At which biaxial strain in the (001) plane does the band gap of Si5GeC2 (Pmm2) reach 0.254 eV, within 0.009 eV? You answer this with GFN1-xTB calculations in tblite. For this task, you pick your runs from -0.5, 0, +0.5 and +1 % and from nothing else.

You start at 0 % and obtain 0.320 eV. Too high, and with only one point you cannot tell the direction. The next run, at +0.5 %, gives 0.378 eV. Drawing a straight line through the last two results puts the target near −0.57 %. The run at −0.5 %, the nearest setting, gives 0.251 eV. That meets the target within the tolerance. The search ends here, after three runs.